At what biaxial strain in the (0001) plane does CdS (wurtzite) reach a density of 4.77 g/cm³, to within 0.01 g/cm³? Calculations with Stillinger-Weber in LAMMPS can settle this. The settings available are -1.5, -0.75, 0, +0.75 and +1.5 %. No other values can be run.

Starting at 0 %, the run gives 4.83 g/cm³. At this point the result is too high. The physics helps here: stretching a crystal usually lowers its density. So +0.75 % is the sensible next step, and it returns 4.78 g/cm³. That meets the target within the tolerance, and the search ends here.